Setting the volume per atom of Cu4Ag3 (I4/mmm) by share of Cu replaced by Pt

Target: a volume per atom of 15.1 Å³ ± 0.2 Å³ for Cu4Ag3 (I4/mmm). Setting varied: share of Cu replaced by Pt. Method: PBEsol in VASP. Runs are available only at 0, 25, 50, 87.5 and 100 %.

The first run, at 25 %, gives 14.2 Å³. Too low, but one run gives no direction. A second run at 87.5 % yields 15.4 Å³.

The results at 25 % and 87.5 % lie on either side of the target. The run at 50 % in between gives 14.6 Å³. The available settings do not reach 15.1 Å³ within the tolerance. It lies between the results for 50 % and 87.5 %, which are neighbours. 87.5 % is nearest, with 15.4 Å³. By linear interpolation, the target corresponds to about 73 %.